# Searching crystals that contain aluminium for a crystal with the wanted band gap

You want to know which of 10 crystals that contain aluminium comes to a band gap of 2.976 eV, give or take 0.200 eV. I work through them one at a time with AM05 in SIESTA 5.4.2. I relaxed the crystal structures beforehand with PBEsol, a different method from the one behind these values.

Each candidate's mean atomic mass, already known beforehand, is in the table below.

```
candidate,mean atomic mass (u)
AlGa3In2N6 (P3m1),45.82
YAlO3 (cubic perovskite),32.78
Al3CoNiCu (P3m1),43.69
Ti4AlCdC2 (P-6m2),44.36
YAlO3 (Pnma),32.78
AlInO3 (P6_3/mmc),37.96
Al6Pt6W (Cm),116.63
LaAl2BiO6 (P4/nbm),49.78
MgZnAl4O8 (F-43m),23.26
HfAl2PbO6 (R32),53.56
```

Among crystals that contain aluminium, a higher mean atomic mass mostly goes with a smaller band gap, according to earlier results. That guides which candidate I try. Ti4AlCdC2 goes first, at 0.000 eV. That is too low, so I take a crystal with a lower mean atomic mass next: MgZnAl4O8, whose mean atomic mass is 23.26 u. It gives 4.550 eV. That is too high, so I take a crystal with a higher mean atomic mass next: Al3CoNiCu, whose mean atomic mass is 43.69 u. It gives 0.000 eV. The value is too low. Next is YAlO3 (cubic perovskite), with a lower mean atomic mass of 32.78 u, and it gives 2.809 eV. That is within the tolerance, so this is the crystal the search was for.